# Finding the thickness of a film with (110) faces that gives FeCo (CsCl type) a set work function

The question is which thickness of a film with (110) faces brings the work function of FeCo (CsCl type) to 4.054 eV, within 0.010 eV. Each run uses PBEsol in GPAW. Structural relaxation used a different method, PBE. Available settings for runs: 6, 8, 10 and 12.1 Å, and none in between.

A first calculation at 12.1 Å yields 4.254 eV. The first run used the extreme setting and gave a value that is too high, so only settings on one side remain. The next is 10 Å, which gives 4.221 eV. The last step went the right way but not far enough. At 8 Å, further on, the result is 4.168 eV. The step helped but fell short. A run further on, at 6 Å, yields 4.052 eV. That meets the target of 4.054 eV within tolerance. The search stops here, after four runs.